# Finding the pressure for a set minimum optical phonon frequency in MgZn2O3 (R3)

Here, PBEsol calculations in VASP locate the pressure that gives MgZn2O3 (R3) a minimum optical phonon frequency of 105 cm⁻¹ to within 1 cm⁻¹. Only the settings 0, 5, 10 and 15 GPa are available for this search.

The first run, at 15 GPa, gives 93 cm⁻¹.

The first result, from a setting at the end of the range, lies below the target. The remaining settings all lie on one side, and the search picks 5 GPa from them. This run returns 100 cm⁻¹.

A linear estimate from the last two runs puts the target near −2.1 GPa. The run at 0 GPa, the closest setting available, gives 105 cm⁻¹.

This meets the target of 105 cm⁻¹ within the tolerance, so no further run follows.